Calculations with PBEsol in VASP are used to find the biaxial strain in the (001) plane at which the strain normal to the plane of Mo2N (I4_1/amd) comes to −1.229 %, allowing a deviation of 0.200 %. Only the settings -2.4, -1.2, +1.2 and +2.4 % are accessible to calculation.

The initial run is made at −1.2 %. It gives 1.223 %. The value obtained so far is too high. Since a crystal that is stretched in a plane usually gets thinner across it, the next run is made at +2.4 %, which gives −2.458 %. Drawing a straight line through the two most recent results, one expects the target at roughly +1.2 %. At +1.2 %, the nearest setting to this, the value is −1.255 %. This value lies within the tolerance, so no further runs are needed.